For Si (P6_3/mmc), the pressure is varied until the lattice parameter a comes to 3.84 Å within 0.01 Å. Runs use GPAW with revPBE. Runs are possible only at 0, 2, 4 and 8 GPa.

Starting at 0 GPa, the result is 3.87 Å.

The current value is too high. Since pressure usually shortens the lattice parameters, the next run uses 2 GPa, which gives 3.84 Å.

That is close enough to 3.84 Å, and no further runs are made.